The target is a surface energy of 1.371 J/m², with a tolerance of 0.030 J/m², and the candidates are 14 films that contain tin. Their surface energy is calculated individually with PBEsol in SIESTA. Values of the mean nearest-neighbour distance are available for every candidate from prior calculations. They are given in the table.

```
candidate       crystal structure    film  mean nearest-neighbour distance (Å)
CuAuSn(100)                I4/mmm   8.1 Å                               2.6398
PtSn(11-20)             NiAs type   6.2 Å                               2.6936
LiAg2Sn(110)              Heusler   9.3 Å                               2.7817
CuAuSn2(10-10)              P-3m1  14.7 Å                               2.6471
Cu2AuSn(001)                 Cmcm   8.8 Å                               2.6947
WSn2(0001)                 P6_222   7.5 Å                               2.8053
Ag3Sn(100)                   Pmmn   7.2 Å                               2.9282
Li2AgSn(110)                F-43m   4.7 Å                               2.7337
Sn4Pb(100)                  I-4m2   7.0 Å                               2.9645
Rb2SnCl6(111)               Fm-3m  17.5 Å                               2.7038
In2Sn(010)                   C2/m   6.7 Å                               3.1424
AuSn4(001)                   Ccce   6.7 Å                               2.7233
Cu3Sn(100)                   Pmmn   6.5 Å                               2.5962
BaSn(100)                    Cmcm  10.7 Å                               3.2146
```

For films that contain tin, previous calculations indicate that the surface energy is mostly lower where the mean nearest-neighbour distance is larger. The candidates are selected on this basis.

Rb2SnCl6(111) is calculated first and gives 0.089 J/m². Since the value is too low, the search moves to a smaller mean nearest-neighbour distance and takes CuAuSn(100) (2.6398 Å), which yields 1.153 J/m². This is too low, so a crystal with a smaller mean nearest-neighbour distance is taken next: Cu3Sn(100), with a mean nearest-neighbour distance of 2.5962 Å. It gives 1.380 J/m². This is the crystal that was looked for, and the search stops here.